Which of 14 films with (11-20) faces that contain phosphorus has a minimum direct gap of 0.837 eV, within 0.060 eV? The minimum direct gap is calculated for one candidate at a time with PBE in CP2K. The table below summarises the mean nearest-neighbour distance for each candidate, taken from earlier calculations.

\begin{tabular}{lrrr}
\hline
candidate & crystal structure & film & mean nearest-neighbour distance (Å) \\
\hline
Ga2AsP(11-20) & R3m & 5.9 Å & 2.4026 \\
Li4PCl(11-20) & R-3m & 4.2 Å & 2.3295 \\
GaInAsP(11-20) & R3m & 8.3 Å & 2.4673 \\
Pb2PF(11-20) & R-3m & 8.3 Å & 2.5316 \\
ZnSnAsP(11-20) & R3m & 8.3 Å & 2.4813 \\
GaInSbP(11-20) & R3m & 6.4 Å & 2.5459 \\
Al2PN(11-20) & P3m1 & 6.9 Å & 1.9697 \\
InBP2(11-20) & R3m & 7.3 Å & 2.0972 \\
AlBPN(11-20) & P3m1 & 9.5 Å & 1.7257 \\
GaIn2As2P(11-20) & P3m1 & 4.2 Å & 2.4868 \\
Cd2PCl(11-20) & – & 9 Å, P at the surface & 2.5245 \\
Cd4AsPCl2(11-20) & – & 9 Å, As at the surface & 2.5499 \\
Al2GaAs2P(11-20) & P3m1 & 4.0 Å & 2.3709 \\
AlGaSbP(11-20) & P3m1 & 6.1 Å & 2.4423 \\
\hline
\end{tabular}

Earlier results for films with (11-20) faces that contain phosphorus show that those with a larger mean nearest-neighbour distance mostly have a smaller minimum direct gap. This guides the choice of the next candidate.

We start with GaIn2As2P(11-20). Its minimum direct gap comes out as 1.783 eV. The result lies above the target, which points to a larger mean nearest-neighbour distance. The next candidate is Cd4AsPCl2(11-20), with 2.5499 Å, and it gives 0.746 eV. From the last two points, a straight line suggests a mean nearest-neighbour distance of about 2.5444 Å. Among those left, GaInSbP(11-20) is closest at 2.5459 Å. Its result is 0.337 eV. The result for GaInSbP(11-20) moved away from the target, against the rule of thumb, so the mean nearest-neighbour distance is not all that counts. The search continues. Since the value is too low, the next crystal should have a smaller mean nearest-neighbour distance. The choice is Cd2PCl(11-20), at 2.5245 Å, and it yields 0.812 eV. This crystal is the one that was looked for, so the search ends here.